# Locating a desired value of band gap among crystals of space group I-4

To find which of 12 crystals of space group I-4 reaches a band gap of 2.795 eV to within 0.200 eV, candidates were calculated in turn using PBE as implemented in CP2K 2026.2. All calculations start from geometries that had been relaxed with PBEsol. The following table lists the candidates with their previously known mean atomic masses.

| candidate | mean atomic mass (u) |
|---|---|
| HfZn4SiO8 | 42.58 |
| NaAuRe2O8 | 60.03 |
| LiIn2AuSe4 | 93.68 |
| SiC5N8 | 14.30 |
| ZrHfGe2O8 | 45.25 |
| HfSi4GeP8 | 43.66 |
| Zr2HfNbO8 | 48.49 |
| SrCaTiPbO6 | 47.88 |
| SiGe5N8 | 35.95 |
| LaScAlInO6 | 42.17 |
| LiZnPO4 | 23.90 |
| InCuSn2P4 | 67.46 |

The choice was guided by earlier results for crystals of space group I-4, in which a higher mean atomic mass usually accompanied a smaller band gap.

The first candidate is Zr2HfNbO8, whose band gap comes out as 0.000 eV. As the value is below the target, SiC5N8 is chosen next for its lower mean atomic mass of 14.30 u, and it gives 2.826 eV. Its result meets the target of 2.795 eV within the tolerance, which identifies it as the crystal sought.